At which thickness of a film with (10-10) faces does the minimum direct gap of InP (wurtzite) come to 2.332 eV, within 0.050 eV? We settle this by calculations with HSE06@PBE in GPAW 26.7.0. All structures were first relaxed with PBE and then used as they were. Calculations are available only at the following settings: 3.6, 7.3, 10.9 and 14.6 Å.

The first run, at 7.3 Å, gives 1.743 eV. The value is too low, and the direction to move is not yet known, so a second run follows at 3.6 Å. It yields 2.328 eV. Since this agrees with 2.332 eV within the tolerance, the search is complete after two runs.